The question addressed here is which of 10 crystals of space group I4/mmm has a band gap of 1.2 eV, within 0.1 eV. The band gap is calculated for one candidate at a time with r2SCAN+D4 in VASP.

The mean nearest-neighbour distances of the candidates are known from previous calculations and are given below.

```
candidate  mean nearest-neighbour distance (Å)
BaO2                                     1.884
LiCl                                     2.448
HgI                                      2.696
AgTe2Se                                  2.893
HgF                                      2.176
HgCl                                     2.456
BaIn4                                    3.070
AgTeSe2                                  2.847
Bi2SeO2                                  2.505
Bi2TeO2                                  2.552
```

Among crystals of space group I4/mmm, previous calculations indicate that a larger mean nearest-neighbour distance generally accompanies a smaller band gap. The search is directed accordingly.

The search begins with BaIn4, for which the calculation gives 0.0 eV. Since the value falls short of the target, the search turns to a crystal with a smaller mean nearest-neighbour distance, namely AgTeSe2 (2.847 Å). The result is 0.0 eV. As the result is too low, HgI is chosen next, its mean nearest-neighbour distance of 2.696 Å being smaller. It produces 1.8 eV. The search ended without a match. The results obtained and the rule that guided the search indicate that the sought crystal would have a mean nearest-neighbour distance between 2.696 Å and 2.847 Å, yet none of the remaining candidates falls within that range. The closest result was that of HgI, at 1.8 eV.